### The bulk modulus as a selection criterion for crystals of space group Pmn2_1

Target: a bulk modulus of 108.37 GPa, within 6.00 GPa, among 12 crystals of space group Pmn2_1. Method: PET-MAD-S 1.6 in UPET, one candidate per run. The following values of volume per atom come from earlier calculations on the candidates.

```
candidate   volume per atom (Å³)
Ga2InSbAsP                  25.4
HfTiN                       13.8
IrTeSe                      22.0
Zr2AlP                      17.9
TaPtSi2                     15.8
K3AuSi3Ge                   29.4
CuAg2Sn                     17.3
GaAlP2                      20.4
In2TeS                      29.3
GaAlN2                      10.9
TiPtGe2                     16.7
GaAlAs2                     22.9
```

A guide for the search comes from earlier results for crystals of space group Pmn2_1. Within this group, a larger volume per atom mostly goes with a lower bulk modulus.

We start with Zr2AlP. Its bulk modulus comes out as 126.58 GPa. Since the value is too high, the next crystal should have a larger volume per atom. The choice is IrTeSe, at 22.0 Å³, and it yields 106.84 GPa. The deviation is within the tolerance. The crystal sought has therefore been found after two runs.